The aim was to find the biaxial strain in the (001) plane for which ZrHf3O8 (P-4m2) has a density of 9.674 g/cm³, to a tolerance of 0.030 g/cm³. Calculations were carried out with r2SCAN in VASP. Runs are available at -3, -2, -1 and 0 % and at no other settings.

The first run was performed at -3 % and gave 9.912 g/cm³. The value obtained so far was too high. Since stretching a crystal usually lowers its density, the next run used -1 %, which gave 9.620 g/cm³. The results at -3 % and -1 % bracket the target. A run at the intermediate setting -2 % yielded 9.767 g/cm³. No setting met the tolerance. The target of 9.674 g/cm³ lies between the results for -2 % and -1 %, which are neighbouring settings, but neither result is close enough. The nearer of the two is -1 %, with 9.620 g/cm³, and linear interpolation between them places the target at about -1.4 %.